## Screening crystals of three elements for a target band gap

Sought among 11 crystals of three elements: a band gap of 5.806 eV, within 0.200 eV. Candidates are calculated one at a time with HSEsol in VASP. Geometries come from a relaxation with PBEsol.

Candidates and their known mean atomic mass:

| candidate | mean atomic mass (u) |
|---|---|
| FeTeS (Pmn2_1) | 71.83 |
| RbNbO3 (Amm2) | 45.27 |
| ScAuSn (half-Heusler) | 120.21 |
| AlBAs2 (R3m) | 46.91 |
| ScInN2 (Pmm2) | 46.95 |
| HgPbTe2 (R-3m) | 165.75 |
| Na2Si2O5 (I4_1/a) | 20.24 |
| Mg2Pt3O8 (R-3m) | 58.60 |
| Zr3GeO8 (Cm) | 39.52 |
| ZrSiO4 (F-43m) | 30.55 |
| GeSnO2 (P4mm) | 55.83 |

The search is guided by earlier results for crystals of three elements: where the mean atomic mass is higher, the band gap is mostly smaller.

FeTeS first. Its band gap comes out as 1.176 eV. Since the target is undershot, the next candidate is Na2Si2O5, whose mean atomic mass is lower at 20.24 u, and it returns 5.728 eV. Match found after two runs: this crystal meets 5.806 eV within tolerance.